The aim is to identify, among 11 indium-doped crystals, a crystal with a substitution energy within 0.1 eV of 2.6 eV. The substitution energy is obtained with MACE-MPA-0+D3(BJ) in MACE 0.3.16 for a single candidate at a time.

The table below gives, for each candidate, the distance to the site's neighbours obtained in earlier calculations.

\begin{tabular}{lrrr}
\hline
candidate & crystal structure & defect & mean distance to neighbours (Å) \\
\hline
NaCdSb & Pnma & In-doped, cell of 24 atoms & 2.922 \\
MgZnO2 & P4/mmm & In-doped, +3\% biaxial strain in the (001) plane, cell of 32 atoms & 2.187 \\
PtSnS4 & P3m1 & In-doped, cell of 36 atoms & 2.606 \\
BaSrZrHfO6 & P4/mmm & In-doped, cell of 40 atoms & 2.137 \\
SiGeO4 & I4\_1md & In-doped, cell of 36 atoms & 2.055 \\
Si3Ge3N8 & P-6 & In-doped, cell of 28 atoms & 2.058 \\
Hf2SnSe3S3 & P3m1 & In-doped, cell of 36 atoms & 2.624 \\
Al4Ga2P3N3 & P3m1 & In-doped, cell of 48 atoms & 2.454 \\
TiZnO3 & C2/m & In-doped, cell of 30 atoms & 2.175 \\
SiGe5N8 & Pm & In-doped, cell of 28 atoms & 2.064 \\
Cd5SeS4 & Cm & In-doped, cell of 30 atoms & 2.556 \\
\hline
\end{tabular}

Among indium-doped crystals, a larger distance to the site's neighbours has generally gone together with a lower substitution energy in earlier results, and the search makes use of this. The search begins with In-doped TiZnO3. Its substitution energy is calculated to be -0.2 eV. This is too low, so a crystal with a smaller distance to the site's neighbours is taken next: In-doped SiGeO4, whose distance to the site's neighbours is 2.055 Å. It gives 2.9 eV. A straight line through the preceding two results points to a distance to the site's neighbours of about 2.067 Å. The candidate nearest this value is In-doped SiGe5N8 (2.064 Å), for which 2.3 eV is obtained. Since the value is too low, In-doped Si3Ge3N8 is calculated next, its distance to the site's neighbours (2.058 Å) being smaller. The result is 2.6 eV. This crystal is the one sought, and the search concludes after four runs.